Which of 10 crystals that contain zinc has a Young's modulus of 238.5 GPa, within 7.0 GPa? Candidates are calculated one at a time with SevenNet-0 in SevenNet 0.13.0. The mean nearest-neighbour distance of each candidate is known from earlier calculations. The values are listed below.

```
candidate,structure,mean nearest-neighbour distance (Å)
Zn2Cd2TeSe3,P3m1,2.58
ZnSnO3,R3c,2.04
Zn2SiSnO6,P2_1/c,1.89
Zn3Te2Se,I-4m2,2.60
LaZnGa,P-6m2,2.85
MnZn4,Im-3m,2.41
ScZnInO4,R3m,2.06
TiZnO3,R-3c,1.96
CaZn6CdS8,P-42m,2.41
MgZnSnO4,Imma,2.05
```

Among crystals that contain zinc, a larger mean nearest-neighbour distance mostly goes with a lower Young's modulus. This is known from earlier results. We use it to choose the next candidate.

Starting with CaZn6CdS8, the result is 56.4 GPa. Too low a result calls for a smaller mean nearest-neighbour distance. The candidate Zn2SiSnO6, at 1.89 Å, gives 243.1 GPa. This value is within the tolerance. The search ends with this crystal, after two runs.